The task is to identify which of 13 crystals of space group I4mm reaches a mean nearest-neighbour distance of 2.033 Å within 0.040 Å. Calculations with MACE-MPA-0 in MACE 0.3.16 treat one candidate at a time. The candidates and their known mean atomic mass are listed in the table below.

| candidate | mean atomic mass (u) |
|---|---|
| ZrHfCrN3 | 60.6 |
| SrPBr | 66.2 |
| HfTiCrN3 | 53.4 |
| Ba4BiPS | 117.3 |
| TiAlCu | 46.1 |
| SrRhPbO4 | 66.0 |
| HfTiNbN3 | 60.2 |
| BaCaRuO4 | 48.9 |
| Ba4BiPSe | 124.0 |
| Ca4BiAs | 74.0 |
| Zr2V3C2N3 | 40.1 |
| Ba4BiPO | 115.0 |
| Sr4Bi3Sb4P | 124.6 |

Within crystals of space group I4mm, earlier results link a higher mean atomic mass to a larger mean nearest-neighbour distance in most cases. The candidates are chosen accordingly. For Sr4Bi3Sb4P, the first candidate, the calculation gives 2.934 Å. Because the result is too high, ZrHfCrN3 is calculated next. Its mean atomic mass of 60.6 u is lower, and it yields 2.123 Å. From a linear estimate, the target corresponds to a mean atomic mass of about 53.5 u. The search continues with HfTiCrN3, whose mean atomic mass of 53.4 u is nearest, and obtains 2.050 Å. With this result the search for a crystal matching 2.033 Å is complete.